Target: a net spin moment per atom of 0.4 μB, within 0.1 μB, among 11 crystals of three elements. Candidates are calculated sequentially with PBE in VASP. Each candidate's mean nearest-neighbour distance has already been calculated. The values are summarised in the table below.

```
candidate,structure,mean nearest-neighbour distance (Å)
FeRuO3,R3m,1.9018
Eu2TeS,P4/mmm,3.1092
Sr2RuO4,I4/mmm,2.1320
Mn2FeCo,P4/mmm,2.4479
Mn2TeS,C2/m,2.6268
DyAgS2,R-3m,2.7712
NaMnF4,P2_1/c,1.9364
Cs3CoF6,Fm-3m,2.3335
EuCo2As2,I4/mmm,2.5046
Co8RhIr,P3m1,2.5004
MgRuO3,R-3,2.0217
```

The search draws on a trend seen in earlier results for crystals of three elements, where a larger mean nearest-neighbour distance mostly comes with a larger net spin moment per atom.

For the first candidate, EuCo2As2, the result is 1.7 μB. The result lies above the target. We therefore move to a smaller mean nearest-neighbour distance and try MgRuO3 (2.0217 Å), which gives 0.4 μB. That matches the target within the tolerance, and the search stops.